# Finding the biaxial strain in the (0001) plane that gives GaCuO2 (P6_3/mmc) a wanted band gap

Question: at what biaxial strain in the (0001) plane is the band gap of GaCuO2 (P6_3/mmc) equal to 0.593 eV, within 0.010 eV? Method: PBE calculations with FLEUR. Only the settings -1.5, 0, +1.5 and +3 % are available for runs.

The first run, at 0 %, gives 0.753 eV. That is too high, and one run does not show which way to go, so we try +1.5 %. It gives 0.674 eV. A linear estimate from the last two runs points to about +3.0 %, so we run at +3 %, the closest setting, and get 0.587 eV. The result is within the tolerance, so no more runs are needed. The search took three runs.

The table below lists all runs described above, in the order in which they were made.

```
strain (%),band gap (eV)
0,0.753
1.5,0.674
3,0.587
```